## Adjusting the share of Zr replaced by Sn to obtain the required lattice parameter c in Zr3GeO8 (I-42m)

This section determines, by PBE calculations in the unnamed code, the share of Zr replaced by Sn that brings the lattice parameter c of Zr3GeO8 (I-42m) to 10.593 Å with a tolerance of 0.004 Å. It should be borne in mind that the workflow permits runs at 0, 33.3, 66.7 and 100 % alone.

The first run, at 33.3 %, gives 10.603 Å. The value is too high. With only one point there is no indication of direction, so a second run follows at 66.7 %, giving 10.690 Å.

Reversing direction after a step the wrong way, a run at 0 % gives 10.585 Å. Linear interpolation between the results for 0 % and 33.3 % reaches the target of 10.593 Å at about 15 %, which is not an available setting. Neither neighbour lies within tolerance, and the nearer result is that of 0 %, at 10.585 Å.